The aim is to identify, among 12 crystals that contain zinc, one with a shear modulus of 35 GPa (within 2 GPa), calculating candidates one after another with MACE-MPA-0+D3(BJ) in MACE.

Each candidate's volume per atom has been obtained in earlier calculations. The values are summarised in the following table.

| candidate | volume per atom (Å³) |
|---|---|
| ZnAl4As4Se (R3m) | 22.730 |
| Cs2ZnS2O6 (R-3m) | 17.163 |
| ZnTe (wurtzite) | 28.698 |
| MgZnI4 (P2/m) | 32.498 |
| Mg2Zn5CdO8 (Pm) | 12.571 |
| ZnHgSe2 (R3m) | 26.009 |
| ZnGa4CdO8 (F-43m) | 11.140 |
| ZnO (rock salt) | 9.952 |
| Zn2AlGa2InO8 (C2/m) | 10.952 |
| Na4Zn2GeSnO8 (P-1) | 11.080 |
| Zn4SiGeO8 (I-4) | 11.989 |
| Zn3Al2GaTl3O12 (Cm) | 12.211 |

In earlier results for crystals that contain zinc, a larger volume per atom usually came with a lower shear modulus. Candidates were selected with this in mind.

For Zn4SiGeO8, the first candidate, the result is 38 GPa. Too high. A crystal with a larger volume per atom is chosen, Mg2Zn5CdO8 (12.571 Å³), and gives 36 GPa. The search thus ends with this crystal, which meets the target within the tolerance.